The search looks among 15 crystals that contain titanium for one with a formation energy of -1.70 eV/atom, within 0.10 eV/atom. Each candidate is calculated in turn with SevenNet-0 in SevenNet 0.13.0. For all candidates, the mean atomic mass is known in advance. The values are as follows.

```
candidate     structure  mean atomic mass (u)
ZrHfTi4N6          C2/m                 45.44
ZrTiSiGe             Pm                 59.95
TiO                C2/m                 31.93
TiCo6Mo          P4/mmm                 62.18
TiNbO4           I4_1/a                 34.13
Hf2Ti2NbC3N2       Imm2                 60.97
TiTaCu2           P-6m2                 88.98
KLaTi2O6         P4/mmm                 36.97
Ba2SrTi3O9         Pmm2                 43.32
ZrTi2RuO8          Immm                 34.67
ZrHf2TiN4           R3m                 69.01
TiTaNbCo9          P4mm                 71.01
TiTaCo2            Pmm2                 86.67
HfTi3O8              Pm                 37.51
Ti4CN3             R-3m                 30.69
```

The search was guided by earlier results for crystals that contain titanium. In these, the formation energy is mostly higher where the mean atomic mass is higher.

TiTaCu2 is calculated first. Its formation energy comes out as 0.17 eV/atom. The value is too high. The search moves to a lower mean atomic mass. ZrTiSiGe, with 59.95 u, gives -0.78 eV/atom. By a linear estimate, the target lies at a mean atomic mass of about 31.84 u. The nearest candidate left is TiO (31.93 u). It gives -2.48 eV/atom. A straight line through the two latest results points to a mean atomic mass near 44.79 u. ZrHfTi4N6 has a mean atomic mass of 45.44 u, the closest among those left. The result is -1.75 eV/atom. This is the crystal that was looked for. No further crystals were checked.